For GeSn3Te3Se (R3m), the biaxial strain in the (0001) plane is to be found at which the density equals 6.39 g/cm³ within 0.01 g/cm³. Runs are made with PBEsol in VASP. Runs are limited to the following settings: -3, -2, -1 and 0 %.

The first run, at -1 %, gives 6.33 g/cm³.

A value that is too low has been obtained up to this point. Given that stretching a crystal usually lowers its density, the next run is made at -2 %. The result is 6.37 g/cm³.

The direction is correct, but a larger step is needed. At -3 %, a value of 6.40 g/cm³ is found.

The result agrees with the target, 6.39 g/cm³, to within the tolerance. The search is therefore stopped.

From interpolation between the runs, about -2.67 % is estimated for exactly 6.39 g/cm³.